We screened 11 crystals that contain hydrogen for a band gap of 3.1 eV, within 0.1 eV, by calculating one candidate at a time with LDA in Quantum ESPRESSO. The calculations were carried out on structures relaxed with PBE.

The previously known mean atomic mass of the candidates is tabulated below.

| candidate | mean atomic mass (u) |
|---|---|
| Na3LiH4 (Pm-3m) | 10 |
| Na2SbH2Cl (Pm) | 34 |
| CaHI (P6_3/mmc) | 56 |
| NaLi3H4 (Pm-3m) | 6 |
| Ba2Hf2H3N3 (P-4m2) | 68 |
| MnH4BrClO2 (Cm) | 23 |
| NaLiH2 (P4/mmm) | 8 |
| VCrH (Cm) | 35 |
| MnH4Cl2O2 (C2/m) | 18 |
| TaNbH2O6 (R3) | 37 |
| AlTlH4 (I4/mcm) | 39 |

Among crystals that contain hydrogen, a higher mean atomic mass had mostly gone with a smaller band gap in earlier results, and this was used to select the next candidate. We began with Na2SbH2Cl, which gave 0.4 eV. The value lay below the target, and the search moved to a lower mean atomic mass. The candidate NaLi3H4, with a mean atomic mass of 6 u, gave 3.1 eV. This crystal was accordingly the one sought, and no further candidates were examined after two runs.